The aim is to find, among 12 films that contain indium, one with an electron affinity of 2.5 eV, within 0.1 eV. Candidates are calculated one by one with r2SCAN in GPAW 26.7.0.

From earlier calculations, the candidates have the following band gaps:

```json
[
  {"candidate": "AlIn2SbP2(010)", "crystal structure": "Imm2", "film": "10.7 Å", "band gap (eV)": 0.68},
  {"candidate": "AlIn2As3(100)", "crystal structure": "I-4m2", "film": "8.4 Å", "band gap (eV)": 1.36},
  {"candidate": "GaIn2Sb2As(11-20)", "crystal structure": "P3m1", "film": "4.4 Å", "band gap (eV)": 1.46},
  {"candidate": "InCuSe2(110)", "crystal structure": "I-42d", "film": "8.2 Å", "band gap (eV)": 0.90},
  {"candidate": "KInS2(11-20)", "crystal structure": "R-3m", "film": "7.9 Å", "band gap (eV)": 2.95},
  {"candidate": "MgInBr3(001)", "crystal structure": "Pnma", "film": "15.1 Å", "band gap (eV)": 2.28},
  {"candidate": "AlIn2P2N(11-20)", "crystal structure": "P3m1", "film": "7.7 Å", "band gap (eV)": 1.18},
  {"candidate": "AlIn2P3(010)", "crystal structure": "Cc", "film": "7.0 Å", "band gap (eV)": 1.88},
  {"candidate": "Al2InBi2As(010)", "crystal structure": "Cm", "film": "4.5 Å", "band gap (eV)": 1.52},
  {"candidate": "InAgSe2(110)", "crystal structure": "I-42d", "film": "10.7 Å", "band gap (eV)": 1.30},
  {"candidate": "GaInS3(11-20)", "crystal structure": "R3c", "film": "9.5 Å", "band gap (eV)": 1.49},
  {"candidate": "In3AsP2(010)", "crystal structure": "Imm2", "film": "6.3 Å", "band gap (eV)": 0.74}
]
```

Within films that contain indium, earlier results indicate that the electron affinity is mostly smaller where the band gap is larger. This guides which candidate comes next.

The first candidate is AlIn2SbP2(010), with an electron affinity of 4.1 eV. Too high, so the search moves to a larger band gap and takes MgInBr3(001) (2.28 eV), which yields 3.6 eV. This is too high, so the next candidate has a larger band gap: KInS2(11-20), at 2.95 eV. It gives 2.5 eV. This is the crystal the search was looking for.